The aim is a mean nearest-neighbour distance of 2.5448 Å (tolerance 0.0009 Å) for Ni3Mo (Pmmn), to be reached by adjusting the shear strain between [010] and [001]. All runs are carried out with MACE at the MACE-MPA-0 level. Calculations are available only at the settings 0, +0.75, +1.5 and +2.25 %.

At 0 %, a value of 2.5478 Å is obtained. The first run was made at an extreme of the available settings, and the value obtained was too high. Only the settings on one side therefore remain, and +1.5 % is taken next. It gives 2.5348 Å. As the target is enclosed by the runs at 0 % and +1.5 %, the intermediate setting +0.75 % is chosen. It gives 2.5431 Å. No available setting gives a result within the tolerance. The target of 2.5448 Å lies between the results for 0 % and +0.75 %, which are neighbouring settings, but neither result is close enough. The closest is obtained at +0.75 %, with 2.5431 Å. A straight line between the two results reaches the target at about +0.48 %.